The question here is which biaxial strain in the (0001) plane brings the density of In2Ni3Au (P6/mmm) to 10.304 g/cm³, within 0.020 g/cm³. We answer it with PBEsol calculations in GPAW 26.7.0. Results can be obtained for -2.4, -1.6, -0.8 and 0 % and nothing in between.

At -1.6 %, the first calculation comes out at 10.418 g/cm³. Physics gives a clear hint here, since stretching a crystal usually lowers its density. As the value so far is too high, the next step is 0 %, which yields 10.200 g/cm³. A linear estimate from the last two runs points to about -0.76 %. The nearest setting we can use is -0.8 %, and it gives 10.308 g/cm³. This is close enough to the target of 10.304 g/cm³, and the search stops.